A wanted substitution energy and where to find it among thallium-doped crystals

Among 10 thallium-doped crystals, we look for one whose substitution energy equals 2.426 eV to within 0.090 eV. The substitution energy is calculated with PBEsol in the unnamed code, one candidate after another. The table below gives the distance to the site's neighbours of every candidate, taken from earlier calculations.

| candidate | crystal structure | defect | mean distance to neighbours (Å) |
|---|---|---|---|
| In2SnBi2 | C2/m | Tl-doped, cell of 30 atoms | 3.16 |
| MnHg2S3 | I-4m2 | Tl-doped, cell of 24 atoms | 2.67 |
| Mg2Pt | I4/mcm | Tl-doped, cell of 24 atoms | 2.85 |
| InBiO3 | R3c | Tl-doped, cell of 40 atoms | 2.27 |
| ZnCdSi2As4 | I-4 | Tl-doped, cell of 40 atoms | 2.69 |
| Zn3AlInO6 | R3m | Tl-doped, cell of 44 atoms | 2.20 |
| CdP2 | Pna2_1 | Tl-doped, cell of 24 atoms | 2.71 |
| WSi2 | P6_222 | Tl-doped, cell of 27 atoms | 2.72 |
| ScSiSe3 | – | Tl-doped, sheet, cell of 40 atoms | 2.64 |
| CdCuAgSiS4 | I-4 | Tl-doped, cell of 32 atoms | 2.73 |

For thallium-doped crystals, earlier results suggest that the distance to the site's neighbours and the substitution energy tend to move in opposite directions: a larger distance to the site's neighbours mostly comes with a lower substitution energy. This helps us choose among the candidates.

For the first candidate, Tl-doped CdCuAgSiS4, the substitution energy comes to 1.137 eV.

As the last result is too low, we pick Tl-doped InBiO3, whose distance to the site's neighbours of 2.27 Å is smaller, and find 2.375 eV.

Since this is within the tolerance of the target, this crystal is the one we were looking for.